### Progress on adjusting biaxial strain in the (0001) plane to bring the volume per atom of SiSn (P3m1) to a target value

For SiSn (P3m1), the task is to tune the biaxial strain in the (0001) plane until the volume per atom is 27.417 Å³, within 0.030 Å³. Each setting is calculated with PBE in VASP. The calculations can be done at -1.5, -1, -0.5 and 0 % and at no other settings.

The first run, at 0 %, gives 27.852 Å³. Our current value was too high. Physics helps here: stretching a crystal usually gives it more volume. That fixes the side of the next setting, -1 %, and the run there gave 27.403 Å³. That meets the target of 27.417 Å³ within the tolerance, which ends the search after two runs.